Which of 9 crystals of space group I4/mmm that contain palladium has an elastic constant C44 of 93.00 GPa? A deviation of up to 3.00 GPa is accepted. The elastic constant C44 is computed with PET-MAD-S 1.6 in UPET 0.3.1, for one crystal after another. For each candidate, the mean nearest-neighbour distance is already known from earlier calculations. The table shows these values.

| candidate | mean nearest-neighbour distance (Å) |
|---|---|
| Cu2PdH2 | 1.78 |
| V3Pd2 | 2.58 |
| Pd3Mo | 2.73 |
| Ti3Pd2 | 2.66 |
| Ba3PdO4 | 2.31 |
| TaPd8 | 2.72 |
| YPd2Si2 | 2.53 |
| Ta3Pd2 | 2.74 |
| Rb2AgPdF6 | 2.28 |

For crystals of space group I4/mmm that contain palladium, earlier results show a trend. Where the mean nearest-neighbour distance is larger, the elastic constant C44 is mostly higher. The choice of candidates follows this trend. Cu2PdH2 is calculated first. It gives 47.14 GPa. The target is higher than this result. The next choice is Ba3PdO4, whose mean nearest-neighbour distance is larger, at 2.31 Å. It gives 5.39 GPa. For Ba3PdO4, the value went the wrong way. The mean nearest-neighbour distance alone does not determine the result. The search goes on. Since the value is too low, the next crystal needs a larger mean nearest-neighbour distance. Ta3Pd2 has a mean nearest-neighbour distance of 2.74 Å. Its calculated value is 94.21 GPa. This crystal meets the tolerance. The search among candidates is complete.